To find the biaxial strain in the (0001) plane at which the density of Al2SbAs (R3m) comes to 3.965 g/cm³, give or take 0.004 g/cm³, I did a series of PBEsol runs in VASP 6.6.1. Runs are possible at -0.5, 0, +0.5 and +1 % and at no other settings.

Starting at −0.5 %, I get 4.024 g/cm³.

The result so far is too high. Since stretching a crystal usually lowers its density, I moved to +0.5 %, which gives 3.966 g/cm³.

This lies within the tolerance, which ends the search after two runs.